A density of 9.28 g/cm³, within 0.01 g/cm³, was sought for SrTiGa2Pt2 (Imm2) by varying the pressure. All runs were performed with PBE in VASP 6.6.1. Runs are restricted to the settings 0, 0.5, 1 and 2 GPa.

The calculation at 2 GPa, the first of the series, gave 9.39 g/cm³. The result up to this point was too high. This, together with the fact that pressure raises the density, led to 1 GPa being calculated next, and 9.28 g/cm³ was obtained. The value agrees with the target of 9.28 g/cm³ within the tolerance, and the search was therefore stopped after two runs.